The aim was to find which of 10 crystals of space group R-3 had a maximum zone-centre phonon frequency without LO shift of 552.9 cm⁻¹, within 20.0 cm⁻¹. The maximum zone-centre phonon frequency without LO shift was calculated for one candidate at a time with MACE-MPA-0+D3(BJ) in MACE 0.3.16.

For reference, the candidates' bulk moduli from earlier calculations were as follows.

| candidate | bulk modulus (GPa) |
|---|---|
| Li2TaNbO6 | 146.9 |
| Li2ReCl6 | 16.4 |
| NbCuO3 | 129.3 |
| GeBiTe3 | 33.0 |
| Ce2AlGaO6 | 178.3 |
| TaNbAg2O6 | 180.3 |
| Li2NbBiO6 | 126.6 |
| La2SnPbO6 | 83.4 |
| CaPbO3 | 114.0 |
| La2TiPbO6 | 107.5 |

For crystals of space group R-3, earlier results indicated that the maximum zone-centre phonon frequency without LO shift was mostly higher when the bulk modulus was higher. Candidates were picked on that basis. The first candidate was GeBiTe3, with a calculated maximum zone-centre phonon frequency without LO shift of 269.1 cm⁻¹. Since the value fell short of the target, La2TiPbO6 was chosen for its higher bulk modulus of 107.5 GPa. Its result was 631.2 cm⁻¹. A linear estimate from the last two results placed the target near a bulk modulus of 91.4 GPa. The closest candidate left was La2SnPbO6, at 83.4 GPa, which gave 571.1 cm⁻¹. With this result inside the tolerance, the crystal was identified and no further candidates were examined. The search used three runs.